Goal: among 13 lead-doped crystals, find one whose substitution energy is 0.727 eV within 0.100 eV. Calculations use HSE06 in the unnamed code, one crystal at a time.

Earlier calculations provide the following values of change in volume per atom for the candidates.

| candidate | crystal structure | defect | change in volume (%) |
|---|---|---|---|
| InNi3Sn2 | P6/mmm | Pb-doped, cell of 36 atoms | 0.39 |
| Rh | fcc | Pb-doped, cell of 27 atoms | 2.29 |
| CuSn2Sb3 | Cc | Pb-doped, cell of 36 atoms | 0.45 |
| In2Si2O7 | C2/m | Pb-doped, cell of 33 atoms | 1.86 |
| TaAs | I4_1md | Pb-doped, cell of 36 atoms | 1.69 |
| CuAsS | Pnma | Pb-doped, cell of 48 atoms | 1.28 |
| ZnGeAs2 | I-42d | Pb-doped, cell of 40 atoms | 1.66 |
| MgPt5P | P4/mmm | Pb-doped, cell of 28 atoms | 1.73 |
| Ti5Sn3 | P6_3/mcm | Pb-doped, cell of 32 atoms | 0.40 |
| AlRu | CsCl type | Pb-doped, cell of 32 atoms | 2.62 |
| AlPt3 | I4/mcm | Pb-doped, cell of 32 atoms | 1.98 |
| HfTi4N4 | I4/m | Pb-doped, cell of 36 atoms | 2.80 |
| Y5Si3 | P6_3/mcm | Pb-doped, cell of 32 atoms | 1.54 |

In lead-doped crystals, a higher substitution energy mostly goes with a larger change in volume per atom, according to earlier results. This guides the search.

1. First candidate: Pb-doped MgPt5P, with 1.962 eV.
2. Above target. Pb-doped CuAsS has a smaller change in volume per atom, 1.28 %, and gives 0.566 eV.
3. The linear estimate is a change in volume per atom of about 1.33 %. The closest remaining candidate is Pb-doped Y5Si3, at 1.54 %, which gives 0.417 eV.
4. Pb-doped Y5Si3 goes the wrong way, against the rule of thumb. The change in volume per atom alone does not decide the result. Since the result is too low, the next candidate has a larger change in volume per atom: Pb-doped ZnGeAs2, at 1.66 %, giving 0.700 eV.

The result meets the target of 0.727 eV, so this is our crystal.